At which strain along [111] under uniaxial stress does the density of WMo (CsCl type) reach 15.127 g/cm³, within 0.010 g/cm³? I answer this with PBEsol calculations in VASP. Only the settings -4.5, -3, -1.5 and 0 % can be calculated here.

I start at 0 %, which gives 14.953 g/cm³. The last result was too low. Since stretching a crystal usually lowers its density, the target lies toward −1.5 %, and that run gave 15.038 g/cm³. A linear estimate gives about −3.1 %. The nearest setting to that is −3 %, where the result is 15.131 g/cm³. This falls within the tolerance, so I ended the search.